I want to find which of 12 crystals that contain cadmium has a band gap of 0.579 eV, within 0.070 eV. I calculate the band gap for one candidate at a time with WC in GPAW 26.7.0. The crystal structures had been relaxed with PBEsol before these calculations. The table below gives the mean atomic mass of each candidate, which I already had.

| candidate | mean atomic mass (u) |
|---|---|
| Cd2PI (P3m1) | 96 |
| ZnCdSe4 (P2_1/c) | 82 |
| NaCdHBr2 (Pmmm) | 59 |
| Cd3Se3O10 (P2_1) | 46 |
| Cd3Se2S (Imm2) | 88 |
| CdHgTeSe (Pmm2) | 130 |
| CdHgAsBr (R3m) | 117 |
| CdSnPbCl6 (P312) | 72 |
| MgCd2S3 (I-4m2) | 58 |
| MgZnCd2O4 (Pm) | 47 |
| ZnCdO2 (P4/nmm) | 52 |
| Zn5CdTe5Se (P3m1) | 96 |

For crystals that contain cadmium, earlier results suggest that when the mean atomic mass is higher, the band gap is mostly smaller. That guides my next pick.

Starting with Cd3Se3O10, I get a band gap of 3.177 eV. The result is above the target, so I picked CdHgAsBr, with a higher mean atomic mass of 117 u. Result: 0.000 eV. Below target. Next candidate: Cd2PI, mean atomic mass 96 u, which is lower. It gives 0.000 eV. That is too low, so next is a crystal with a lower mean atomic mass: ZnCdSe4, at 82 u. It gives 0.573 eV. Close enough to 0.579 eV. This is the one.